Searching among crystals of two elements for a chosen mean nearest-neighbour distance

Calculations with vdW-DF-cx in SIESTA, made one candidate at a time, are used to find which of 12 crystals of two elements reaches a mean nearest-neighbour distance of 2.616 Å, within 0.030 Å. For every candidate, the mean atomic mass is known in advance:

| candidate | structure | mean atomic mass (u) |
|---|---|---|
| ZnS | wurtzite | 48.7 |
| ZrSi2 | Cmcm | 49.1 |
| LiC12 | P6/mmm | 11.6 |
| CoPd | R-3m | 82.7 |
| CoI2 | CdI2 type | 104.2 |
| Nb3Au | Pm-3n | 118.9 |
| In3Ni | C2/m | 100.8 |
| CuAg | R-3m | 85.7 |
| NiI2 | CdI2 type | 104.2 |
| GeSe | Ibam | 75.8 |
| Si3Sn | P-4m2 | 50.7 |
| Ga2O3 | C2/m | 37.5 |

The choice is guided by what earlier results show for crystals of two elements: those with a higher mean atomic mass mostly also have a larger mean nearest-neighbour distance.

Beginning with CuAg, we obtain a mean nearest-neighbour distance of 2.706 Å.

Too high, so we turn to a lower mean atomic mass, choosing CoPd (82.7 u), which gives 2.613 Å.

That settles it: this is the crystal that meets the target of 2.616 Å.